### Screening of films with (100) faces for surface energy

The search seeks, among 12 films with (100) faces, one with a surface energy of 1.5 J/m² to within 0.1 J/m², calculating each candidate in turn with MEAM in LAMMPS. The table lists the mean nearest-neighbour distance of each candidate as obtained in earlier calculations.

| candidate | crystal structure | film | mean nearest-neighbour distance (Å) |
|---|---|---|---|
| NiCu(100) | C2/m | 8.1 Å | 2.478 |
| PtMo(100) | Pmma | 11.3 Å | 2.688 |
| Li4Mg(100) | C2/m | 13.7 Å | 2.857 |
| NiPd(100) | C2/m | 17.1 Å | 2.575 |
| Fe3Co2Ni(100) | Cmmm | 5.7 Å | 2.436 |
| AlCo2Ni(100) | I4/mmm | 3.6 Å | 2.418 |
| CoNi2(100) | C2/m | 12.0 Å | 2.469 |
| Ni5Pt(100) | C2/m | 12.2 Å | 2.487 |
| CoNi6(100) | C2/m | 9.9 Å | 2.446 |
| Fe4Ni(100) | C2/m | 11.6 Å | 2.445 |
| Ni5Pd(100) | C2/m | 11.3 Å | 2.470 |
| Fe4Co(100) | C2/m | 5.7 Å | 2.408 |

The choice is guided by earlier results for films with (100) faces, in which the surface energy is mostly lower where the mean nearest-neighbour distance is larger. The first candidate, Ni5Pd(100), gives a surface energy of 1.9 J/m². The value is too high. NiPd(100) is calculated next, because its mean nearest-neighbour distance of 2.575 Å is larger. The result is 1.5 J/m². It is thus the crystal sought, found after two runs.